Finding the share of Al replaced by In that gives AlSb (zinc blende) the wanted maximum zone-centre vibration frequency

We look for the share of Al replaced by In that gives AlSb (zinc blende) a maximum zone-centre vibration frequency of 312 cm⁻¹, within 5 cm⁻¹. Each run is a PET-OMAD-S calculation in UPET. Pick the setting from this list: 0, 25, 50, 75 and 100 %. Other values cannot be run.

We start at 75 %. The result is 285 cm⁻¹.

This is too low. One run does not show which way to go. So we make a second run at 25 %. It gives 315 cm⁻¹. That meets the target of 312 cm⁻¹. No more runs are needed.